### Setting the pressure to match a wanted lattice parameter a for ReMoS4 (P-3m1)

At what pressure does ReMoS4 (P-3m1) reach a lattice parameter a of 3.1763 Å, to within 0.0009 Å? To find out, we run r2SCAN+D3(BJ) calculations in VASP 6.6.1 at several settings. Only the following settings are available for runs: 0, 0.5, 1 and 1.5 GPa.

We start at 0 GPa and get 3.1879 Å. The result so far is too high. Since pressure usually shortens the lattice parameters, the next run moves to 0.5 GPa, which gives 3.1817 Å. Drawing a straight line through the last two points puts the target near 0.94 GPa. We run at 1 GPa, the closest setting we can use, and get 3.1758 Å. That is close enough to 3.1763 Å, and the search ends after three runs.

The runs described above are collected below in the order they were made.

| pressure (GPa) | a (Å) |
|---|---|
| 0 | 3.1879 |
| 0.5 | 3.1817 |
| 1 | 3.1758 |